Among 9 crystals of space group R-3m that contain fluorine, the one with a band gap of 3.6 eV, within 0.1 eV, was sought. The band gap was calculated for one candidate at a time with PBEsol in VASP. For each candidate, the formation energy is known from previous calculations and is shown in the table below.

| candidate | formation energy (eV/atom) |
|---|---|
| BaZnF4 | −2.89 |
| AgHF2 | −1.27 |
| BaSnF4 | −3.03 |
| RbClF2 | −1.73 |
| CsIF2 | −1.96 |
| Cs2Cd2Br3F3 | −1.82 |
| KClF2 | −1.71 |
| NaClF2 | −1.54 |
| K4AsF | −0.97 |

Among crystals of space group R-3m that contain fluorine, a higher formation energy has been found in earlier results to go mostly with a smaller band gap, and the choice of candidates was guided accordingly.

A value of 2.5 eV was obtained for the first candidate, CsIF2. This result is too low, so a candidate with a lower formation energy was taken next: BaZnF4, with a formation energy of −2.89 eV/atom. It gave 3.7 eV. This crystal was therefore identified as the one sought, after two runs.